This page records a search among 12 crystals that contain gallium for a longitudinal speed of sound of 3.8 km/s (tolerance 0.1 km/s). Each candidate was calculated individually with PBEsol as implemented in the unnamed code. The volume per atom of each candidate is known from earlier calculations and is listed in the table below.

```
candidate   structure  volume per atom (Å³)
GaIn3As2P2      P-4m2                  25.3
Al4GaN5          R-3m                   8.5
GaInAsN        Pmc2_1                  18.5
Sc3GaIn2N6       C2/m                  11.3
La2AlGaO6        C2/m                  11.2
Sc3GaO          Pm-3m                  15.9
YGaN2          P4/mmm                  12.4
Zn2GaIn3O8       R-3m                  12.1
GaInS2         Pmn2_1                  21.4
AlGa3In2N6       P3m1                  12.5
Ga3InN4        I4/mmm                  10.3
LaGaAu       P6_3/mmc                  22.8
```

Within crystals that contain gallium, the volume per atom and the longitudinal speed of sound have mostly moved in opposite directions in earlier results, those with a larger volume per atom having a lower longitudinal speed of sound. The next candidate is chosen accordingly. For Ga3InN4, the first candidate, the calculated longitudinal speed of sound is 7.1 km/s. The next candidate is GaInS2, selected for its larger volume per atom of 21.4 Å³, since the previous value was too high. Its result is 3.8 km/s. This crystal meets the target within the tolerance and is the one sought.